A crystal with a set change in volume per atom among yttrium-doped crystals that contain oxygen

Goal: among 12 yttrium-doped crystals that contain oxygen, one with a change in volume per atom of 3.61 %, within 0.20 %. Candidates run one by one with PBEsol in the unnamed code.

From earlier calculations, the candidates have the following distances to the site's neighbours.

```
candidate  crystal structure                                                              defect  mean distance to neighbours (Å)
MgZn2O3                I-4m2  Y-doped, −2.4% biaxial strain in the (001) plane, cell of 30 atoms                             2.12
SrO2                    Cmcm                                           Y-doped, cell of 36 atoms                             2.37
ZrSiO4              I4_1/amd                                           Y-doped, cell of 48 atoms                             2.30
La2Ti2O7              Cmc2_1                                           Y-doped, cell of 44 atoms                             2.67
MgVO2                   C2/m                                           Y-doped, cell of 32 atoms                             2.25
Hf3N2O3                 Cmcm                                           Y-doped, cell of 32 atoms                             2.24
CaRuO3                P6_322                                           Y-doped, cell of 30 atoms                             2.28
Sc6TeO12                 R-3                                           Y-doped, cell of 38 atoms                             2.24
La2O3                   Ia-3                                           Y-doped, cell of 40 atoms                             2.31
ScAlIn2O6                 R3                                           Y-doped, cell of 40 atoms                             2.22
MgZnO2                Pmc2_1                                           Y-doped, cell of 32 atoms                             2.14
Hf3TiO8                P-43m                                           Y-doped, cell of 48 atoms                             2.11
```

Among yttrium-doped crystals that contain oxygen, a larger distance to the site's neighbours has mostly gone with a smaller change in volume per atom in earlier results. The choice follows this.

Start with Y-doped La2Ti2O7. Its change in volume per atom is −0.94 %. The result is too low, so Y-doped ZrSiO4 follows, its distance to the site's neighbours smaller at 2.30 Å. Result 1.52 %. The value lies below the target, and a candidate with a smaller distance to the site's neighbours is taken: Y-doped MgZnO2 (2.14 Å), which gives 3.46 %. That meets the target. The search ends with this crystal after three runs.